Here we're looking for the pressure that gives GeBi2Te2S2 (I-4m2) a lattice parameter c of 10.9947 Å, within 0.0300 Å. The calculations are done with PBE in VASP. The runs are limited to 0, 2, 4 and 8 GPa, with nothing in between.

We start at 8 GPa and get 10.5700 Å. We know that pressure usually shortens the lattice parameters. With the current value too low, the sensible next step is 4 GPa, and that gives 10.7944 Å. If you draw a straight line through the last two points, it reaches the target near 0.4 GPa. So we go to 0 GPa, the closest available, and get 11.1054 Å. A straight line through the last two runs hits the target at about 1.4 GPa. The nearest setting we can use is 2 GPa, which gives 10.9348 Å. So the search ends without a match. The settings 0 GPa and 2 GPa sit next to each other and bracket 10.9947 Å, yet both miss the tolerance. The best we have is 2 GPa with 10.9348 Å, and interpolating linearly puts the target at roughly 1.3 GPa.

Here is the whole sequence of runs, first to last.

\begin{tabular}{lr}
\hline
pressure (GPa) & c (Å) \\
\hline
8 & 10.5700 \\
4 & 10.7944 \\
0 & 11.1054 \\
2 & 10.9348 \\
\hline
\end{tabular}